## The thickness of a film with (10-10) faces required for a set ionisation energy in GaSb (wurtzite)

We seek the thickness of a film with (10-10) faces at which GaSb (wurtzite) has an ionisation energy of 4.77 eV, to within 0.03 eV. The ionisation energy is calculated with r2SCAN using VASP. Consider only 3.8, 7.6, 11.4 and 15.2 Å, since runs at any other setting are not possible here.

The first run, at 11.4 Å, gives 4.66 eV. The value is below the target, and a single point gives no direction. We therefore try 7.6 Å, which gives 4.75 eV. This meets the target of 4.77 eV within the tolerance. The search ends after two runs.